Screening crystals of space group P-43m that contain phosphorus by Debye temperature

Here we go through 10 crystals of space group P-43m that contain phosphorus, calculating the Debye temperature of one at a time with GFN1-xTB in tblite 0.8.0, until one reaches 438.83 K within 20.00 K. The volume per atom of each candidate is known from previous calculations and is given in the table.

\begin{tabular}{lr}
\hline
candidate & volume per atom (Å³) \\
\hline
B4AsP3 & 12.26 \\
GaB3P4 & 14.62 \\
AlB3P4 & 14.33 \\
B4SbP3 & 13.06 \\
B4As3P & 12.80 \\
Ga4AsP3 & 22.82 \\
B4P3N & 10.34 \\
Al4SbP3 & 22.10 \\
Al4AsP3 & 21.43 \\
Al4As3P & 21.55 \\
\hline
\end{tabular}

Among crystals of space group P-43m that contain phosphorus, a larger volume per atom has in earlier results mostly gone with a lower Debye temperature, and we use this to pick the next candidate. For B4AsP3, the first candidate, the Debye temperature is 866.66 K. We need a lower value, so we choose Al4AsP3 with its larger volume per atom of 21.43 Å³. It gives 437.04 K. Al4AsP3 gives 437.04 K, which meets the target. We needed two runs.